The task is to determine at which thickness of a film with (111) faces the mean nearest-neighbour distance of InPt3 (Cu3Au type) comes to 2.773 Å within 0.001 Å. Each run is a PET-MAD-S 1.6 calculation in UPET 0.3.1. The setting cannot be varied freely here, because results can be obtained at 4.6, 6.9, 9.2 and 11.5 Å and at no other values.

Starting at 9.2 Å, we find 2.792 Å. The value is above the target. Since one run alone does not show the direction, we try 11.5 Å next and obtain 2.798 Å. Since the value moved away from the target, we go to 4.6 Å on the other side instead and find 2.773 Å. This is within the tolerance of the target, so the search ends here.